To locate the biaxial strain in the (0001) plane that brings the volume per atom of GaInTeSe (R3m) to 30.08 Å³ (tolerance 0.10 Å³), we carried out a series of PBE+D3(BJ) calculations with VASP 6.6.1. Calculations are available only at the following settings: -3, -1.5, 0, +1.5 and +3 %.

An initial calculation at 0 % yields 29.55 Å³. It is known that stretching a crystal usually gives it more volume. As the value so far was too low, the search moved to +3 %, where the result was 30.66 Å³. The straight line through the last two points meets the target at roughly +1.4 %. We therefore ran +1.5 %, the nearest available setting, and obtained 30.12 Å³. The tolerance is thus satisfied, and the search terminates after three runs.